For MgZnO2 (P-4m2), we look for the biaxial strain in the (100) plane at which the mean nearest-neighbour distance equals 1.965 Å within a tolerance of 0.001 Å. The answer is found by running PBEsol calculations in VASP at several settings. Runs can be carried out at -1.6, -0.8, 0, +0.8 and +1.6 % and at no other settings.

Starting at 0 %, the value obtained is 1.971 Å.

The value so far was too high, and since stretching a crystal usually moves its atoms apart, the search moved to -0.8 %, which gave 1.965 Å. The result falls within the tolerance around the target 1.965 Å, which ended the search after two runs.